### Strain along [0001] under uniaxial stress and the density of WSiC2 (R3m)

The aim was to find the strain along [0001] under uniaxial stress at which the density of WSiC2 (R3m) reached 8.379 g/cm³, within 0.006 g/cm³. Each run was a PBEsol calculation in GPAW. No runs were possible at settings other than 0, +0.75, +1.5 and +2.25 %.

The search began at 0 %, which gave 8.493 g/cm³.

The last value was too high. The next setting, +0.75 %, was taken from the side indicated by the fact that stretching a crystal usually lowers its density, and the run gave 8.455 g/cm³.

A straight line through the last two runs reached the target at about +2.25 %. The nearest available setting was +2.25 %, which gave 8.381 g/cm³.

This met the target within the tolerance. In all, three runs were made.